This search determines the biaxial strain in the (001) plane that brings the mean nearest-neighbour distance of ZnSe (rock salt) to 2.6347 Å (tolerance 0.0030 Å). Each run is a PBEsol calculation in the unnamed code. Runs are available only at 0, +1, +2 and +3 %.

We begin at +2 % and obtain 2.5972 Å. This is too low, and one run does not show which way to go, so a second run is made at +1 %. It gives 2.6153 Å.

From the last two runs, a straight line places the target at roughly -0.1 %, so the nearest available setting, 0 %, is run next and gives 2.6351 Å. The value falls inside the tolerance, and the search ends here.